The task is to find a crystal with a shear modulus of 57 GPa, within 4 GPa, among 10 crystals that contain scandium. Each candidate is calculated separately with PBEsol in VASP.

For each candidate, the volume per atom is already known from previous calculations. The table below shows these values.

| candidate | structure | volume per atom (Å³) |
|---|---|---|
| ScPtSb | half-Heusler | 20.962 |
| YScAlGaN4 | Pm | 13.142 |
| Sc2Al3InN6 | P31m | 12.489 |
| ScInN2 | R3m | 14.833 |
| ScHfB4 | Pmmm | 9.770 |
| Y2Sc3N5 | R-3m | 12.413 |
| Sc3MoN | Pm-3m | 16.429 |
| Sc3GaN | Pm-3m | 16.349 |
| Sc2AlInN4 | Pmmm | 10.889 |
| Sc2TaNbO8 | Immm | 11.805 |

Among crystals that contain scandium, a larger volume per atom has in earlier results mostly gone together with a lower shear modulus. The search draws on this tendency. We begin with ScHfB4, which gives 234 GPa. Too high a result points to a crystal with a larger volume per atom. The choice is ScPtSb, with 20.962 Å³. It yields 59 GPa. This meets the target of 57 GPa within the tolerance. The crystal sought has been found after two runs.